This search covers 12 crystals that contain gallium. The aim is an elastic constant C12 of 94.75 GPa, within 4.00 GPa, calculated with MACE-MPA-0 in MACE, one crystal after another.

Earlier calculations supply the mean nearest-neighbour distance of the candidates. They appear in the following table.

```
candidate              mean nearest-neighbour distance (Å)
Ti2AlGa (P4/mmm)                                     2.809
LaScAlGaO6 (R3)                                      2.000
TiGaFeCo (F-43m)                                     2.519
GaCo (CsCl type)                                     2.496
GaInSb2 (P-4m2)                                      2.742
GaInSe3 (R32)                                        2.629
Al2GaCo2 (P3m1)                                      2.425
GaCd2Ni3 (P4/mmm)                                    2.604
MgAl3GaCdO8 (R3m)                                    1.962
Sc4GaN5 (I4/m)                                       2.211
AlGaAu (half-Heusler)                                2.647
NbGaO4 (I-4m2)                                       1.997
```

The choice follows a trend from earlier results: in crystals that contain gallium, the mean nearest-neighbour distance and elastic constant C12 mostly move in opposite directions, so a larger mean nearest-neighbour distance points to a lower elastic constant C12.

Starting candidate GaInSb2. Result: 18.05 GPa. Since the value is too low, we try LaScAlGaO6, which has a smaller mean nearest-neighbour distance (2.000 Å). Result: 136.76 GPa. The linear estimate from the last two results points to a mean nearest-neighbour distance near 2.263 Å. The closest remaining candidate is Sc4GaN5, at 2.211 Å. Result: 118.85 GPa. Linear estimate: a mean nearest-neighbour distance of about 2.495 Å. Nearest remaining candidate: GaCo (2.496 Å). Result: 146.10 GPa. Against expectation, GaCo takes us further from the target. Clearly the mean nearest-neighbour distance is not the only factor. We carry on. We need a lower value and turn to AlGaAu, with a larger mean nearest-neighbour distance of 2.647 Å. It returns 74.77 GPa. We fit a straight line to the last two results and find a mean nearest-neighbour distance of about 2.605 Å. Among the rest, GaCd2Ni3 (2.604 Å) is nearest. It gives 95.06 GPa. That matches 94.75 GPa, and the search ends with this crystal after six runs.